The task was to identify, among 12 crystals of four elements, a crystal with a minimum direct gap of 5.233 eV ± 0.200 eV. I calculated candidates one by one using r2SCAN in VASP. I took the structures from an earlier relaxation at the PBE level.

The candidates and their known mean atomic mass are as follows.

| candidate | mean atomic mass (u) |
|---|---|
| ZrTi5N4O6 (Cm) | 30.16 |
| HfGe2SnO8 (I-4m2) | 47.54 |
| In8Te6SeS (Cmm2) | 112.20 |
| Li2Al3AuO6 (C2/m) | 32.32 |
| Lu2ScAlO6 (R3) | 51.79 |
| Al5SbAs3P3 (Cm) | 47.86 |
| BaHfFe2O6 (R3) | 52.35 |
| Ca2ZrTiO6 (Pmm2) | 31.52 |
| NaYC2O6 (C2) | 23.19 |
| TiInCN (R3m) | 47.18 |
| ScAl2In2N5 (R3m) | 39.86 |
| MgZnHgTe3 (P3m1) | 112.18 |

Earlier results for crystals of four elements link the two properties: a higher mean atomic mass mostly means a smaller minimum direct gap. I pick the candidate accordingly.

I began with MgZnHgTe3, whose minimum direct gap I calculated as 0.755 eV.

To bring the value up, I picked Li2Al3AuO6, with a lower mean atomic mass (32.32 u), and got 2.958 eV.

The result is below the target. Next came NaYC2O6, with a lower mean atomic mass of 23.19 u, which gave 5.310 eV.

This is the crystal the search was meant to find, and no further candidates need checking.